### Biaxial strain in the (0001) plane needed for a chosen density in HgGeS (P3m1)

At what biaxial strain in the (0001) plane does the density of HgGeS (P3m1) reach 6.700 g/cm³, within 0.010 g/cm³? Calculations with optB86b-vdW in VASP 6.6.1 were used to find out. Calculations are available only at the following settings: -2.4, -1.2, 0, +1.2 and +2.4 %.

Starting from 0 %, the first result is 6.635 g/cm³. The value so far is too low. Since stretching a crystal usually lowers its density, the next setting to try is -2.4 %, which gives 6.795 g/cm³. A straight line through the last two runs reaches the target at about -1.0 %. The nearest available setting is -1.2 %, which gives 6.705 g/cm³. That meets the target within the tolerance, which ends the search after three runs.